# Finding the strain along [010] under uniaxial stress at which Al2Ga4AsP5 (Pmm2) reaches a wanted minimum direct gap

This search targets a minimum direct gap of 1.744 eV (within 0.006 eV) for Al2Ga4AsP5 (Pmm2), varying the strain along [010] under uniaxial stress. All runs use r2SCAN in the unnamed code. The crystal structures were relaxed beforehand with PBEsol. Runs can be performed at -1.5, -1, -0.5 and 0 %, but not at any intermediate setting.

At 0 %, the first result is 1.868 eV. Starting from an extreme setting, the first result came out too high. This leaves the settings on one side only, and the next run, with -1 %, yields 1.792 eV. A linear estimate from the last two results points to about -1.63 %, so we run at -1.5 % and obtain 1.744 eV. That result meets the target of 1.744 eV within the tolerance, and we stop after three runs.

All the runs described above appear in the following table, in the order in which they were made.

| strain (%) | minimum direct gap (eV) |
|---|---|
| 0 | 1.868 |
| -1 | 1.792 |
| -1.5 | 1.744 |